Calculations with CHGNet 0.3.0 in the chgnet package are used to determine the thickness of a film with (100) faces at which Co2SiGe (P2_1) reaches a mean nearest-neighbour distance of 2.3253 Å, allowing a deviation of 0.0008 Å. Calculations are available only at 4.5, 9.1, 13.6 and 18.1 Å, so the answer can be given only in terms of these settings.

At 13.6 Å, the initial run produces 2.3208 Å.

This value is below the target, and to find out which way to proceed a second run is made at 4.5 Å, which gives 2.3084 Å.

Turning back, since the last step went the wrong way, the next run at 18.1 Å gives 2.3249 Å.

Since this agrees with the target of 2.3253 Å within the tolerance, no further runs are needed.